### Searching crystals that contain indium for a target minimum direct gap

This section searches 10 crystals that contain indium for one whose minimum direct gap is 0.73 eV, within 0.05 eV. Each candidate is calculated in turn with HSE06 in VASP. The crystal structures had been relaxed with PBE+D3(BJ) before these calculations. The table below gives the known mean atomic mass of each candidate.

| candidate | structure | mean atomic mass (u) |
|---|---|---|
| In4Te2SeS | P3m1 | 103 |
| InSbTeSe2 | R3m | 104 |
| In4TeSeS2 | P3m1 | 91 |
| GaInTeSe | P3m1 | 98 |
| AlInS3 | Cm | 48 |
| In6Te3Se2S | Cm | 105 |
| GaIn3Se3S | P3m1 | 85 |
| GaInS2 | P-6m2 | 62 |
| GaInSe2 | P-3m1 | 86 |
| In2TeSe | R3m | 109 |

Since earlier results for crystals that contain indium show that those with a higher mean atomic mass mostly have a smaller minimum direct gap, the mean atomic mass of each candidate offered a guide to where its minimum direct gap would lie.

The first candidate is In4TeSeS2, and its minimum direct gap comes out as 0.79 eV. This is too high, so a crystal with a higher mean atomic mass is next: GaInTeSe, whose mean atomic mass is 98 u. It gives 0.84 eV. Contrary to the rule of thumb, GaInTeSe lies further from the target, which shows that the mean atomic mass alone does not decide the result. The search goes on. With the value too high, a candidate with a higher mean atomic mass follows. InSbTeSe2, whose mean atomic mass is 104 u, gives 1.22 eV. The result for InSbTeSe2 moved away from the target, against the rule of thumb, so the mean atomic mass is not all that counts. The search continues. With the value too high, a candidate with a higher mean atomic mass follows. In2TeSe, whose mean atomic mass is 109 u, gives 0.70 eV. This is the crystal sought, since its result meets the target of 0.73 eV.